## Si3Ge (Pmn2_1): the biaxial strain in the (010) plane needed for a target volume per atom

Target: a volume per atom of 20.1 Å³, within 0.1 Å³, for Si3Ge (Pmn2_1). Setting varied: biaxial strain in the (010) plane. Method: PBEsol in VASP. The accessible settings are limited to -1.5, 0, +1.5 and +3 %.

Run one, at 0 %: 20.6 Å³.

The current value is too high, and stretching a crystal usually gives it more volume. This points to -1.5 % as the next setting. It gives 20.2 Å³.

This is within the tolerance, so the search ends.